Our candidates are 9 crystals of space group P4_322. The goal is a volume per atom of 13.15 Å³, within 0.04 Å³. Each calculation uses PBE+U in VASP and covers one crystal. The mean atomic mass is already known for every candidate. Here it is:

```
candidate	mean atomic mass (u)
VCuBiO4	55.4
ZrMn2O4	37.9
LiVSbO4	34.8
NaMnRuO4	34.7
NaNbFeO4	33.7
LiFeWO4	44.4
NaNbNiO4	34.1
LiNbMnO4	31.3
TaFeAgO4	58.4
```

Earlier results for crystals of space group P4_322 show that those with a higher mean atomic mass mostly have a larger volume per atom. We use this to guide the choice. First candidate: NaMnRuO4. Its volume per atom is 12.24 Å³. Too low. The next candidate should have a higher mean atomic mass. We choose ZrMn2O4, whose mean atomic mass is 37.9 u, and get 13.17 Å³. That is close enough to 13.15 Å³. This crystal is the one we wanted.